**Search among films with (10-10) faces for a target minimum direct gap**

To identify which of 9 films with (10-10) faces reaches a minimum direct gap of 2.271 eV, within 0.050 eV, the candidates are calculated in turn with r2SCAN+rVV10 in the unnamed plane-wave code. The candidates are listed below together with their mean nearest-neighbour distance, taken from earlier calculations.

```
candidate          crystal structure                     film  mean nearest-neighbour distance (Å)
CdS(10-10)                  wurtzite                   10.7 Å                                2.479
Al4As3P(10-10)                     –   14 Å, P at the surface                                2.391
In6SbAs2P3(10-10)               P31m                   12.8 Å                                2.569
SrNiO3(10-10)                 P6_3mc                   18.5 Å                                2.009
K2Ge2Pb2O7(10-10)                P-3                   10.0 Å                                1.954
AlInO3(10-10)               P6_3/mmc                    5.6 Å                                1.886
Al4SbAs3(10-10)                    –  14 Å, Sb at the surface                                2.464
Ba4CdHgSn2(10-10)               R-3m                    3.5 Å                                3.358
AlP(10-10)                  wurtzite                   16.7 Å                                2.336
```

For films with (10-10) faces, a larger mean nearest-neighbour distance has mostly been found together with a smaller minimum direct gap. The next candidate is chosen on this basis.

The first candidate is K2Ge2Pb2O7(10-10), for which a minimum direct gap of 2.840 eV is obtained. The result exceeds the target, and a candidate with a larger mean nearest-neighbour distance is therefore chosen, namely AlP(10-10) (2.336 Å). It yields 2.270 eV. With this result, the search is concluded. This crystal meets the target.